At what biaxial strain in the (0001) plane does the volume per atom of In6AgHg (P-6m2) reach 23.759 Å³, to within 0.020 Å³? We answer this with PBEsol calculations in VASP. Calculations are available only at -1.5, -1, -0.5 and 0 %, so the answer has to be one of these settings.

The first run, at -1.5 %, gives 23.635 Å³. With the value too low, the relevant fact is that stretching a crystal usually gives it more volume. Accordingly the next run uses -1 %, giving 23.752 Å³. That is close enough to 23.759 Å³, and the search stops after two runs.